The task was to find the biaxial strain in the (100) plane at which the band gap of AlGa3O6 (Cm) reached 4.930 eV, within 0.006 eV. This was answered with calculations using PBE0@PBE in GPAW. The geometries came from an earlier relaxation with PBE. Runs were limited to -0.5, 0, +0.5 and +1 %, and the answer was sought among these settings only.

We started at 0 %, which gave 4.888 eV. The value was below the target. Since a single run gave no direction, we tried +0.5 % next, which gave 4.850 eV. A linear estimate from the last two runs put the target at about -0.55 %, so we ran at -0.5 %, the closest setting available. It gave 4.927 eV. This was close enough to the target, and we stopped the search at that point.